## Which crystal to pick among crystals of space group P-6m2 that contain sulfur for a target density

This entry follows a search among 8 crystals of space group P-6m2 that contain sulfur for a density of 3.0 g/cm³, to within 0.1 g/cm³. Each candidate was calculated in turn with PBEsol in VASP.

We already know the mean atomic mass for all candidates, as shown below.

| candidate | mean atomic mass (u) |
|---|---|
| BaSrSn2S6 | 65.5 |
| Ta2InSnS4 | 90.5 |
| CsLaTi2S6 | 56.0 |
| NaLi2CuS2 | 27.4 |
| SrLi4CS | 22.8 |
| Na6SiS | 24.8 |
| Mn2SeS | 55.2 |
| BaSrTi2S6 | 51.3 |

Within crystals of space group P-6m2 that contain sulfur, the mean atomic mass and the density have mostly risen together in earlier results: a higher mean atomic mass, a higher density. That helps decide where to look.

A first calculation for Ta2InSnS4 yields a density of 7.4 g/cm³. Too high, so we looked for a lower mean atomic mass. The choice is NaLi2CuS2, whose mean atomic mass is 27.4 u, and the result is 3.0 g/cm³. That matches the target of 3.0 g/cm³, and the search ends with this crystal.